Calculations with LDA in CP2K are run on 9 crystals of space group P3m1 that contain sulfur in turn. The aim is a shear modulus of 25.2 GPa. The tolerance is 0.5 GPa.

For each candidate, the volume per atom is already known from earlier calculations. The table shows these values.

| candidate | volume per atom (Å³) |
|---|---|
| Ga4TeSe2S | 24.26 |
| Al4TeSeS2 | 23.76 |
| Ge2SnS3 | 20.31 |
| CdHgTeS | 29.00 |
| Ga4Te2SeS | 25.70 |
| Sn2Se3S | 23.84 |
| Zn2CdS3 | 20.47 |
| ZnCd2S3 | 22.40 |
| TiSnSeS3 | 20.32 |

Earlier results cover crystals of space group P3m1 that contain sulfur. They show that a larger volume per atom mostly comes with a lower shear modulus. The workflow uses this to pick candidates. The first candidate is Ga4Te2SeS. Its shear modulus comes out as 16.9 GPa. The value is too low. ZnCd2S3 is calculated next, because its volume per atom of 22.40 Å³ is smaller. The result is 21.9 GPa. Since the value is too low, the next crystal needs a smaller volume per atom. Zn2CdS3 has a volume per atom of 20.47 Å³. Its calculated value is 28.4 GPa. The interval for the wanted volume per atom is now bounded by 20.47 Å³ and 22.40 Å³. This interval follows from the results so far and the search rule. No untried candidate lies inside it, so the search ends here. In total, three runs were made. The nearest value came from Zn2CdS3, at 28.4 GPa.